## Finding a given surface energy among films with (10-10) faces

The target is a surface energy of 2.30 J/m², within 0.10 J/m². The candidates are 11 films with (10-10) faces. They are calculated one after the other with PBEsol in Quantum ESPRESSO. Below are the candidates with their mean nearest-neighbour distance, taken from earlier calculations.

\begin{tabular}{lrrr}
\hline
candidate & crystal structure & film & mean nearest-neighbour distance (Å) \\
\hline
Ti2O(10-10) & CdI2 type & 12.8 Å & 2.0638 \\
Ru(10-10) & hcp & 18.6 Å & 2.6156 \\
Pd2Si(10-10) & P-62m & 5.6 Å & 2.3901 \\
Ti4Al2CN(10-10) & P-3m1 & 10.4 Å & 2.2247 \\
NiPd(10-10) & R-3m & 5.4 Å & 2.4784 \\
Zr2AlN(10-10) & P6\_3/mmc & 8.4 Å & 2.3536 \\
Ta2WN3(10-10) & P-62m & 4.5 Å & 1.9865 \\
ZnTe(10-10) & wurtzite & 11.1 Å & 2.5842 \\
LiAuSn2(10-10) & P-3m1 & 15.0 Å & 2.6774 \\
HgSe(10-10) & P3\_121 & 6.1 Å & 2.5217 \\
LiCdCu2(10-10) & P6\_3/mmc & 7.3 Å & 2.4633 \\
\hline
\end{tabular}

Earlier work on films with (10-10) faces links mean nearest-neighbour distance to surface energy. A larger mean nearest-neighbour distance mostly comes with a lower surface energy. The choice of candidates follows this. For the first candidate, Ti2O(10-10), the surface energy is 2.88 J/m². Above target. We move to a larger mean nearest-neighbour distance and calculate Zr2AlN(10-10), at 2.3536 Å. This gives 2.34 J/m². Its result lies within the tolerance of the target value, 2.30 J/m². This crystal is the one sought.